Finding the biaxial strain in the (010) plane that gives LaYRu6Si4 (Pmmm) a target mean nearest-neighbour distance

We search for the biaxial strain in the (010) plane that brings the mean nearest-neighbour distance of LaYRu6Si4 (Pmmm) to 2.538 Å ± 0.004 Å. All runs use PET-OMat-S in UPET. The choice of setting is limited to -3, -2, -1 and 0 %.

A first calculation at 0 % yields 2.568 Å. The last result is too high, and stretching a crystal usually moves its atoms apart. The next setting is -2 %. It yields 2.528 Å. Between -2 % and 0 % the result crosses the target. At -1 % it is 2.549 Å. -2 % and -1 % are neighbours, and the target of 2.538 Å falls between their results. Neither is within the tolerance. No setting meets the target. The nearest result is 2.528 Å, from -2 %. Linear interpolation puts the target at about -1.5 %.